This search runs through 8 crystals of space group P4/mmm that contain chlorine, one r2SCAN calculation in the unnamed code at a time, until an elastic constant C13 of 8.89 GPa, within 0.90 GPa, turns up.

From earlier calculations, the mean nearest-neighbour distance of each candidate is known. The values are as follows.

| candidate | mean nearest-neighbour distance (Å) |
|---|---|
| Tl2ICl | 3.3987 |
| In2ICl | 3.3653 |
| MgZr2As3Cl | 2.6592 |
| BaSrSbCl | 3.3251 |
| BaSrPCl | 3.1512 |
| BaSrAsCl | 3.2054 |
| LaSc2S4Cl | 2.5516 |
| BaSrBiCl | 3.3581 |

Among crystals of space group P4/mmm that contain chlorine, a larger mean nearest-neighbour distance mostly goes with a lower elastic constant C13, according to earlier results. The search uses this to pick its next candidate. The first candidate is Tl2ICl, and its elastic constant C13 comes out at 5.96 GPa. That is too low, so we pick a crystal with a smaller mean nearest-neighbour distance: BaSrSbCl, with 3.3251 Å. It gives 6.19 GPa. To raise the value, we try BaSrAsCl, with a mean nearest-neighbour distance of 3.2054 Å, which is smaller. It returns 8.62 GPa. That matches the target of 8.89 GPa, and the search ends after three runs.